**Hf4Ti4CN7 (Amm2): pressure required for a given mean nearest-neighbour distance**

Calculations with PBEsol in VASP were used to find at which pressure the mean nearest-neighbour distance of Hf4Ti4CN7 (Amm2) came to 2.1535 Å, within 0.0020 Å. Only the settings 0, 5, 10 and 20 GPa were open to calculation.

The search began at 10 GPa, where the calculation gave 2.1297 Å. The value so far was too low. Since pressure usually brings the atoms closer together, the next run used 0 GPa, which gave 2.1530 Å. At 0 GPa the value of 2.1530 Å met the target, and the search ended after two runs.